We want the pressure at which AlN (wurtzite) has a transverse speed of sound of 6.026 km/s, to within 0.005 km/s. To find it we run PBEsol in Quantum ESPRESSO 7.5 at several settings. The setup allows runs at 0, 2, 4 and 8 GPa and at nothing in between.

At 8 GPa the result is 5.969 km/s.
With the first run at an end of the range and its value too low, there is just one side left to search. Next in line is 2 GPa, giving 6.051 km/s.
Fitting a straight line to the last two runs gives an estimate of about 3.8 GPa. We take 4 GPa, as close as we can get, and obtain 6.025 km/s.
That is close enough to 6.026 km/s to count, so the search ends after three runs.